Searching among films with (110) faces that contain fluorine for a given electron affinity

One of 11 films with (110) faces that contain fluorine is wanted whose electron affinity is 0.9 eV within 0.1 eV. The electron affinity comes from PBEsol runs in GPAW 26.7.0, one crystal per run.

The mean nearest-neighbour distance of each candidate is known from earlier calculations:

```
candidate       crystal structure                     film  mean nearest-neighbour distance (Å)
Cs2InAgF6(110)              Fm-3m                    9.6 Å                                2.296
SrF2(110)                fluorite                   14.3 Å                                2.454
NaTlGeF6(110)               F-43m                   11.7 Å                                1.969
LaVN2F2(110)                 Imma                    8.0 Å                                1.872
KF(110)                 rock salt                    7.5 Å                                2.538
Cs5Cl3F2(110)                   –   14 Å, F at the surface                                3.225
ZnF2(110)                  rutile                   10.0 Å                                1.987
CsF(110)                rock salt                   12.8 Å                                2.846
K2AgF3(110)                     –  11 Å, Ag at the surface                                2.473
Cs2SiF6(110)                Fm-3m                   12.5 Å                                2.017
TiInF4(110)                 P-43m                    7.2 Å                                1.942
```

Earlier results for films with (110) faces that contain fluorine show that those with a larger mean nearest-neighbour distance mostly have a smaller electron affinity. This guides the choice of candidates. The first candidate is Cs5Cl3F2(110), with an electron affinity of 0.7 eV. Since that is too low, KF(110), with a smaller mean nearest-neighbour distance of 2.538 Å, is next. Result: 0.9 eV. The crystal fits the target 0.9 eV. The search is finished.